Here the question is which of 15 crystals of space group Imm2 gives a longitudinal speed of sound of 6.995 km/s. A deviation of 0.100 km/s is allowed. The longitudinal speed of sound is calculated candidate by candidate, using PBEsol in VASP 6.6.1.

The table below shows the mean nearest-neighbour distance for each candidate. These values come from earlier calculations.

| candidate | mean nearest-neighbour distance (Å) |
|---|---|
| Mg4H3F5 | 1.96 |
| Al4BSb5 | 2.52 |
| Al2GaP2N | 2.16 |
| Al2SeS2 | 2.31 |
| Sc3AlN4 | 2.05 |
| MgZn3CdSe5 | 2.48 |
| AlNiCu | 2.48 |
| Ga3As2P | 2.39 |
| Al3In2As5 | 2.49 |
| TaNbN2 | 2.21 |
| B3SbAs2 | 2.09 |
| AlB2As3 | 2.14 |
| TiMoP2 | 2.44 |
| AlIn2AsN2 | 2.07 |
| ZnCd4Se2S3 | 2.47 |

Earlier results for crystals of space group Imm2 show a trend. Those with a larger mean nearest-neighbour distance mostly have a lower longitudinal speed of sound. This guides the choice.

MgZn3CdSe5 is calculated first. The result is 4.184 km/s. This lies below the target. A smaller mean nearest-neighbour distance should help. B3SbAs2 is taken next, with a mean nearest-neighbour distance of 2.09 Å. The result is 6.981 km/s. This is the crystal we were looking for.